# Setting the biaxial strain in the (001) plane to obtain a given density for ZrTiO4 (Pmma)

The aim is to find the biaxial strain in the (001) plane that brings the density of ZrTiO4 (Pmma) to 4.331 g/cm³ within 0.006 g/cm³. We calculate this with PBE in the unnamed code. We compute this quantity only at -4.5, -3, -1.5 and 0 %.

A first calculation at 0 % gives 4.287 g/cm³. Because stretching a crystal usually lowers its density and the present value is too low, we choose -1.5 % as the next setting. It gives 4.331 g/cm³. This result lies within the tolerance, and the search ends.